The task in this entry is to find the share of Th replaced by Sc at which the Debye temperature of Th (fcc) comes to 281 K, with a tolerance of 5 K. I use r2SCAN in VASP. The available settings are limited to 25, 50, 75 and 100 %. No other settings can be run.

I start at 50 % and obtain 209 K.

This lies too low, but from one point I cannot tell which way the setting should move. A second run at 75 % gives 263 K.

The direction was right but the step too short. At 100 %, further on, the result is 278 K.

This meets the target of 281 K within the tolerance, so no further run is needed.